The question is which of 8 crystals that contain cobalt reaches a transverse speed of sound of 3.0 km/s, within 0.1 km/s. I compute the candidates one by one with PET-OMat-S in UPET.

From earlier calculations, I already have the volume per atom for every candidate:

```
candidate,volume per atom (Å³)
TaCoCu (Cmcm),13.20
TiNbCo4 (P4_122),12.44
In8CoCuPd2 (I4/mmm),21.60
CoIr (Pm),12.92
CoNi2Pt2 (R3m),13.05
Al2CoCu (P2_1),12.70
Co2NiRuSi8 (C2/m),13.60
Li2MnCo3O8 (R3m),9.78
```

Earlier results for crystals that contain cobalt show that those with a larger volume per atom mostly have a lower transverse speed of sound. I used this to choose among the candidates. The first candidate is TaCoCu, with a transverse speed of sound of 2.4 km/s. Since the value is below the target, I choose Li2MnCo3O8, whose volume per atom is smaller at 9.78 Å³. Its result is 3.6 km/s. A straight line through the last two results puts the target at a volume per atom of about 11.49 Å³. Of the remaining candidates, TiNbCo4 comes nearest (12.44 Å³), and it gives 3.5 km/s. That is too high, so I take a crystal with a larger volume per atom next: CoIr, with 12.92 Å³. It gives 2.9 km/s. The search ends with CoIr, which gives 2.9 km/s, after four runs.